# Finding the biaxial strain in the (001) plane that gives AlGa2As2P (C2) a specified mean nearest-neighbour distance

The task is to find the biaxial strain in the (001) plane at which the mean nearest-neighbour distance of AlGa2As2P (C2) reaches 2.4310 Å, within 0.0010 Å. This is answered by calculations with MACE-MPA-0 in MACE. Only the settings 0, +0.75, +1.5 and +2.25 % are available for the runs.

A first run is made at +2.25 %. It gives 2.4329 Å. The current value is too high. It is known that stretching a crystal usually moves its atoms apart, so the search continues with +1.5 %, which yields 2.4275 Å. Since +1.5 % and +2.25 % are adjacent settings whose results enclose the target of 2.4310 Å, and neither lies within the tolerance, no suitable setting exists. The best available is +2.25 %, giving 2.4329 Å. A linear estimate between the two results puts the target at about +1.99 %.